### Screening crystals of two elements for a required elastic constant C44

We look among 12 crystals of two elements for one with an elastic constant C44 of 95.09 GPa, to within 3.00 GPa. Each candidate is calculated separately with SevenNet-0 in SevenNet 0.13.0. The mean nearest-neighbour distances of the candidates, known from earlier calculations, are as follows:

<table>
<tr><th>candidate</th><th>structure</th><th>mean nearest-neighbour distance (Å)</th></tr>
<tr><td>LiCl</td><td>rock salt</td><td>2.57</td></tr>
<tr><td>GeS</td><td>rock salt</td><td>2.72</td></tr>
<tr><td>MgSe</td><td>zinc blende</td><td>2.60</td></tr>
<tr><td>ScTe</td><td>NiAs type</td><td>2.95</td></tr>
<tr><td>WSi2</td><td>I4/mmm</td><td>2.62</td></tr>
<tr><td>V3Ni</td><td>Pm-3n</td><td>2.41</td></tr>
<tr><td>NbNi</td><td>WC type</td><td>2.75</td></tr>
<tr><td>Ta8C5</td><td>R-3m</td><td>2.20</td></tr>
<tr><td>Zn3W</td><td>Cu3Au type</td><td>2.74</td></tr>
<tr><td>ScAg</td><td>CsCl type</td><td>2.98</td></tr>
<tr><td>AlN</td><td>zinc blende</td><td>1.91</td></tr>
<tr><td>GeSe</td><td>rock salt</td><td>2.85</td></tr>
</table>

Among crystals of two elements, a larger mean nearest-neighbour distance has mostly gone with a lower elastic constant C44 in earlier results, and this guides which candidate to try next. We start with AlN. It gives 150.82 GPa. Too high. We move to a crystal with a larger mean nearest-neighbour distance, namely V3Ni (2.41 Å), which gives 43.33 GPa. The last two results, joined by a straight line, indicate a mean nearest-neighbour distance of about 2.17 Å. The next candidate is therefore Ta8C5, whose mean nearest-neighbour distance of 2.20 Å is closest, and the calculation gives 95.33 GPa. Ta8C5 meets the target with 95.33 GPa.